## The change in volume per atom of sulfur-doped crystals and a search for a set value

Which of 11 sulfur-doped crystals has a change in volume per atom of -1.250 %, within 0.200 %? The change in volume per atom is calculated with PBE in VASP, one candidate at a time.

Table: distance to the site's neighbours for each candidate, taken from earlier calculations.

```json
[
  {"candidate": "TlCl", "crystal structure": "rock salt", "defect": "S-doped, cell of 32 atoms", "mean distance to neighbours (Å)": 3.09},
  {"candidate": "Al2GaAs2P", "crystal structure": "P3m1", "defect": "S-doped, cell of 24 atoms", "mean distance to neighbours (Å)": 2.47},
  {"candidate": "LuBi2ClO4", "crystal structure": "P4/mmm", "defect": "S-doped, cell of 32 atoms", "mean distance to neighbours (Å)": 3.59},
  {"candidate": "Al4InSb5", "crystal structure": "R3m", "defect": "S-doped, cell of 30 atoms", "mean distance to neighbours (Å)": 2.61},
  {"candidate": "Al6Sb2As3P", "crystal structure": "Cm", "defect": "S-doped, cell of 24 atoms", "mean distance to neighbours (Å)": 2.50},
  {"candidate": "TiMo3N4", "crystal structure": "P-6m2", "defect": "S-doped, +1.5% biaxial strain in the (0001) plane, cell of 32 atoms", "mean distance to neighbours (Å)": 2.34},
  {"candidate": "AlBP2", "crystal structure": "Pm", "defect": "S-doped, cell of 24 atoms", "mean distance to neighbours (Å)": 2.38},
  {"candidate": "Li2CN2", "crystal structure": "I4/mmm", "defect": "S-doped, cell of 45 atoms", "mean distance to neighbours (Å)": 1.62},
  {"candidate": "MgSnN2", "crystal structure": "P-6m2", "defect": "S-doped, cell of 32 atoms", "mean distance to neighbours (Å)": 2.44},
  {"candidate": "Na4AsBr", "crystal structure": "I4/mmm", "defect": "S-doped, cell of 24 atoms", "mean distance to neighbours (Å)": 2.85},
  {"candidate": "AlInSbP", "crystal structure": "R3m", "defect": "S-doped, cell of 28 atoms", "mean distance to neighbours (Å)": 2.59}
]
```

The choice of candidate rests on a trend from earlier results for sulfur-doped crystals. Those with a larger distance to the site's neighbours mostly show a smaller change in volume per atom. For the first candidate, S-doped TlCl, the result is -2.121 %. The result is too low. With a smaller distance to the site's neighbours of 2.85 Å, S-doped Na4AsBr is next and gives -1.425 %. This crystal is the one sought, and the search ends.